We need the biaxial strain in the (0001) plane that brings the density of ZnSiN2 (R3m) to 4.72 g/cm³, within 0.01 g/cm³. Runs are made with PBE in VASP. Results can be obtained only for -1.6, -0.8, 0, +0.8 and +1.6 %.

We begin at +0.8 % and get 4.62 g/cm³. Current result: too low. From physics, stretching a crystal usually lowers its density. So the search moves to 0 %. Result: 4.68 g/cm³. The last two points, joined by a straight line, hit the target near -0.53 %. Next run: -0.8 %. Result: 4.74 g/cm³. The target 4.72 g/cm³ sits between the results for -0.8 % and 0 %. These settings are neighbours, and no setting lies between them. Neither result is within the tolerance. Best result: 4.74 g/cm³, from -0.8 %. Estimated crossing point on a straight line: about -0.53 %.

For reference, each run is listed below in sequence.

| strain (%) | density (g/cm³) |
|---|---|
| 0.8 | 4.62 |
| 0 | 4.68 |
| -0.8 | 4.74 |